Which biaxial strain in its plane brings the maximum zone-centre phonon frequency without LO shift of HfTeS (single layer) to 273 cm⁻¹, give or take 1 cm⁻¹? The answer comes from PET-MAD-S 1.6 calculations in UPET. No values are stored for settings other than -1.2, 0, +1.2 and +2.4 %.

The search opens with a run at 0 %, which gives 282 cm⁻¹. Too high so far. A single point cannot tell which way the value moves, so another run is made at +2.4 %, giving 263 cm⁻¹. The last two runs, joined by a straight line, point to about +1.1 %. The nearest setting available is +1.2 %, and it gives 272 cm⁻¹. Since this lies within the tolerance of the target, no further runs are needed.